This section looks among 9 crystals of space group R-3c for one whose minimum direct gap lies within 0.09 eV of 0.36 eV. Each candidate was calculated in turn with rev-vdW-DF2 in VASP. The volume per atom of each candidate is known from earlier calculations and is listed in the following table.

| candidate | volume per atom (Å³) |
|---|---|
| B2S3 | 17.6 |
| B2Se3 | 21.1 |
| AlB2N3 | 10.3 |
| ScB2N3 | 10.0 |
| B2Te3 | 26.9 |
| B2O3 | 10.0 |
| IrTe6Br3 | 31.1 |
| IrTe6Cl3 | 29.2 |
| IrTe6I3 | 34.4 |

For crystals of space group R-3c, earlier results indicate that the minimum direct gap is mostly smaller where the volume per atom is larger. I chose the candidates accordingly. A first calculation for ScB2N3 gave 1.16 eV. To bring the value down, I chose AlB2N3, whose volume per atom is larger at 10.3 Å³. Its result was 2.89 eV. AlB2N3 did not follow the expected trend, and its result lies further from the target. Factors other than the volume per atom evidently play a part. With the result too high, a larger volume per atom was called for, and B2Te3 (26.9 Å³) came next, giving 0.36 eV. Its value matches the target of 0.36 eV within the tolerance, so this is the crystal I was looking for.